# Cd4SeS3 (Cm) and its density: a scan of share of S replaced by Te

Runs with PBEsol+D3(BJ) in SIESTA are used to determine the share of S replaced by Te at which Cd4SeS3 (Cm) has a density of 5.30 g/cm³, within 0.07 g/cm³. Results can only be obtained for 0, 33.3, 66.7 and 100 %.

Starting at 33.3 %, the result is 5.48 g/cm³. This is too high, and a single run does not show which way to move, so a second run is made at 100 %. It gives 5.90 g/cm³. The last two runs, joined by a straight line, reach the target at approximately 5 %. The next run is therefore at 0 %, which gives 5.14 g/cm³. Neither 0 % nor 33.3 % gives a result within the tolerance, although the target, 5.30 g/cm³, lies between them. The closer of the pair is 0 %, at 5.14 g/cm³. Interpolating linearly between them gives an estimate of about 16 %.